To find a crystal with a density of states near the Fermi level of 1.40 states/eV per atom, within 0.01 states/eV per atom, among 8 crystals of space group Pmn2_1 that contain boron, we calculate the density of states near the Fermi level of the candidates one by one, with PBE in VASP.

For each candidate the volume per atom is known from earlier calculations, and the values are as follows.

```
candidate	volume per atom (Å³)
CrFeBAs	11.4
CoPtB2	9.6
FeCoB2	7.9
CoPdB2	9.2
NdCoB2	12.7
CrFeBP	9.8
CoNiB2	7.9
MnCoB2	8.0
```

In earlier results for crystals of space group Pmn2_1 that contain boron, the volume per atom and the density of states near the Fermi level mostly rise together: a larger volume per atom tends to come with a higher density of states near the Fermi level. This informs which candidate we take. The search begins with CoPdB2, whose density of states near the Fermi level turns out to be 0.45 states/eV per atom. The result falls short of the target. Next comes NdCoB2, with a larger volume per atom of 12.7 Å³, and it gives 1.40 states/eV per atom. This is the crystal we were looking for, and the search ends here.